**Adjusting the biaxial strain in the (0001) plane to reach a set mean nearest-neighbour distance in CrNiAs2 (P-3m1)**

Using PET-OMat-S in UPET 0.3.1, we determined the biaxial strain in the (0001) plane required for the mean nearest-neighbour distance of CrNiAs2 (P-3m1) to equal 2.456 Å within 0.001 Å. Runs are available at -0.5, 0, +0.5 and +1 % and at no other settings.

The first calculation, at +0.5 %, gave 2.462 Å. The current result was too high, and given that stretching a crystal usually moves its atoms apart, the appropriate next setting was 0 %. This run returned 2.456 Å. With this value inside the tolerance, the search was concluded.